Among 14 crystals that contain lanthanum, the aim is to find one with a band gap of 2.5 eV, within 0.2 eV. The band gap is calculated with LDA in CP2K 2026.2, one candidate at a time. The crystal structures were relaxed beforehand with PBE.

The mean atomic mass of each candidate needs no new calculation. It is given in the table below.

| candidate | structure | mean atomic mass (u) |
|---|---|---|
| LaYZnO4 | I4mm | 51.0 |
| LaMnCuGe2 | I-4m2 | 80.5 |
| LaGa2Ni | Cmmm | 84.3 |
| LaScO3 | Pnma | 46.4 |
| LaY3B4O12 | R32 | 32.0 |
| La2SO6 | C2/c | 45.1 |
| LaYGeO4 | I4mm | 52.1 |
| KLaZr2O6 | Pmm2 | 45.6 |
| La5Pb3 | P6_3/mcm | 164.5 |
| La6AlAs | P4/mmm | 116.9 |
| LaInO3 | Pnma | 60.3 |
| LaScAl2O6 | P4/mmm | 33.4 |
| LaYO3 | Pnma | 55.2 |
| LaTiO3 | P-3m1 | 47.0 |

Earlier results for crystals that contain lanthanum show that the mean atomic mass and the band gap mostly move in opposite directions. This trend guides the choice of candidates. La2SO6 is calculated first. The result is 5.2 eV. The value exceeds the target, so the search moves to a higher mean atomic mass. The next candidate, LaGa2Ni, has 84.3 u. It yields 0.0 eV. The last two results define a straight line that meets the target at a mean atomic mass near 65.5 u. The candidate LaInO3, with 60.3 u, comes closest. The calculation gives 2.5 eV. This crystal meets the target of 2.5 eV within the tolerance. Three runs were needed in total.